Locating the share of W replaced by Nb that yields a desired density of states near the Fermi level for W4TeSe4S3 (Cm)

This section locates the share of W replaced by Nb at which the calculated density of states near the Fermi level of W4TeSe4S3 (Cm) equals 0.36 states/eV per atom, within 0.02 states/eV per atom. All runs use r2SCAN+rVV10 in VASP. These calculations start from structures relaxed with r2SCAN+D3(BJ). Only the settings 25, 50, 75 and 100 % are admissible for the calculations.

We start at 50 % and obtain 0.43 states/eV per atom. This is too high, and one run does not show which direction lowers it. A second run at 100 % gives 0.65 states/eV per atom. Linear estimation from the two latest runs gives about 34 %. The nearest available setting is 25 %, which returns 0.31 states/eV per atom. Between the neighbouring settings 25 % and 50 %, the results enclose the target of 0.36 states/eV per atom without either falling inside the tolerance. The best available value is 0.31 states/eV per atom, obtained with 25 %. Interpolating linearly, the target would be reached at about 35 %.